Among 14 crystals that contain scandium, we seek one with a maximum zone-centre phonon frequency without LO shift of 181.56 cm⁻¹ within 30.00 cm⁻¹. The calculations use SevenNet-0 as implemented in SevenNet, one candidate at a time. Previous calculations provide the mean nearest-neighbour distance for all candidates. The table below collects them.

```
candidate           mean nearest-neighbour distance (Å)
Sc2Sn2O7 (C2/m)                                  1.9913
YSc2Ga2N5 (Immm)                                 2.1950
ScNbPb2O6 (Pmm2)                                 2.0462
LaLuSc2O6 (P-3m1)                                2.1231
ScZn2Ru (Heusler)                                2.7301
Sc3FeBC3 (Cm)                                    1.8885
LiScZn4Ge4 (P4mm)                                2.5765
Sc2Al3In2N7 (R3m)                                2.1662
Sc3MnBC3 (Cm)                                    1.8986
Sc2Ge2Te5 (Cm)                                   2.8423
LaSc2SbO6 (R32)                                  2.1469
ScRe6Sn6 (P6/mmm)                                2.8076
Sc5AlN6 (C2/m)                                   2.1731
La2ScAlO6 (P4/mmm)                               2.0851
```

The choice of candidates follows a trend in earlier results for crystals that contain scandium. There, a larger mean nearest-neighbour distance mostly comes with a lower maximum zone-centre phonon frequency without LO shift.

We compute ScNbPb2O6 first and obtain 749.17 cm⁻¹. This exceeds the target. The next candidate has a larger mean nearest-neighbour distance. We choose ScZn2Ru, with 2.7301 Å, which yields 195.66 cm⁻¹. This lies within the tolerance, so this crystal is the one looked for.